Which of 11 crystals that contain bismuth has a mean nearest-neighbour distance of 2.3685 Å, within 0.0500 Å? To answer this, PBE calculations in VASP 6.6.1 were run for one candidate at a time. The mean atomic mass of each candidate was already known and is listed below.

\begin{tabular}{lr}
\hline
candidate & mean atomic mass (u) \\
\hline
Sr7CaIn2Bi2 (Fmm2) & 108.42 \\
BiCl3 (ReO3 type) & 78.83 \\
Ca4Li2PbBi (R-3m) & 73.80 \\
CuBiS2 (Pnma) & 84.16 \\
Cd2BiCl (R3m) & 117.31 \\
AuPd3SnBi (P3m1) & 140.65 \\
Sc2AlBiO6 (R3) & 42.19 \\
Bi4PIO4 (C2/m) & 105.78 \\
YAlBi2O6 (P4/mmm) & 62.98 \\
LuYBiP (R3m) & 125.96 \\
BaNaHfBiO6 (P4\_2/mmc) & 64.38 \\
\hline
\end{tabular}

The search drew on earlier results for crystals that contain bismuth, in which a higher mean atomic mass mostly coincided with a larger mean nearest-neighbour distance.

1. For Cd2BiCl, the first candidate, the result was 2.8586 Å.
2. Since the value exceeded the target, CuBiS2 was chosen for its lower mean atomic mass of 84.16 u. Its result was 2.3890 Å.

It matched 2.3685 Å within the tolerance, which identified it as the crystal looked for. The search took two runs.